At which pressure does the Fermi velocity of SiGe2Pb (P3m1) reach 5.096 ×10⁵ m/s within 0.030 ×10⁵ m/s? Determined by calculations with PBEsol in CP2K. The available settings are limited to 0, 1.5, 3, 4.5 and 6 GPa.

First run at 0 GPa gives 4.581 ×10⁵ m/s. With the value from the extreme setting too low, the search moves inward to 1.5 GPa, which gives 4.781 ×10⁵ m/s.

By a straight line through the last two runs, the target lies at about 3.9 GPa. Run at 4.5 GPa, the nearest available: 5.005 ×10⁵ m/s. A straight line through the last two results points to about 5.7 GPa. The nearest setting, 6 GPa, gives 5.082 ×10⁵ m/s. The search is complete after four runs, as this result lies within tolerance.